Target: a change in volume per atom of -9.581 % for Au6Si2C (P-62m), within 0.400 %. Variable: pressure. Method: PBEsol in VASP 6.6.1. The available settings are limited to 4, 8, 12 and 16 GPa.

The search begins at 8 GPa, with a result of -7.153 %. This is above the target. To find which way to go, a second run follows at 16 GPa. It gives -11.796 %. From a straight line through the two latest results, the target is expected near 12.2 GPa. At 12 GPa, the nearest setting available, the result is -9.710 %. The target is -9.581 %, and this result is within tolerance. The search ends after three runs.